Determination of the thickness of a film with (001) faces at which BaSe (rock salt) attains a prescribed electron affinity

It is asked at which thickness of a film with (001) faces the electron affinity of BaSe (rock salt) reaches 2.091 eV, within 0.020 eV. The question is answered by calculations with r2SCAN in GPAW 26.7.0. The settings open to calculation are restricted to 6.7, 10, 13.3 and 16.7 Å.

The first run, at 10 Å, gives 2.055 eV. The value obtained is too low. To establish which way to go, a further run is carried out at 16.7 Å, which yields 2.149 eV. With the target enclosed by the runs at 10 Å and 16.7 Å, the intermediate setting 13.3 Å is chosen next. It gives 2.105 eV. Since this falls within the tolerance, the search is complete, three runs having been made.